**Pressure and the lattice parameter b of Ga2InBN4 (Cm)**

At which pressure does the lattice parameter b of Ga2InBN4 (Cm) reach 3.081 Å, within 0.006 Å? Calculations with PBEsol in SIESTA 5.4.2 answer this. The calculations can be done at 0, 5, 10 and 20 GPa only.

We start at 20 GPa. The result is 2.996 Å. A value that is too low calls for a change of setting. Since pressure usually shortens the lattice parameters, the change went toward 10 GPa. This gave 3.050 Å. The last two runs suggest, on a straight line, about 4.3 GPa. So the next run is at 5 GPa, the nearest setting. It gives 3.081 Å. The value falls within the tolerance. The search took three runs in all.